For SiGe5 (P3m1), the pressure is varied until the lattice parameter a is 4.0445 Å within 0.0020 Å. Each run is a PBE calculation in CP2K 2026.2. Possible settings: 0, 0.5, 1 and 1.5 GPa only.

Starting at 0 GPa: 4.0487 Å.

Next run: 0.5 GPa, chosen because the value is too high and pressure usually shortens the lattice parameters. It gives 4.0369 Å. Neither 0 GPa nor 0.5 GPa is within the tolerance, although 4.0445 Å falls between their results and no available setting lies between them. Best: 0 GPa, 4.0487 Å. Interpolating linearly gives about 0.18 GPa.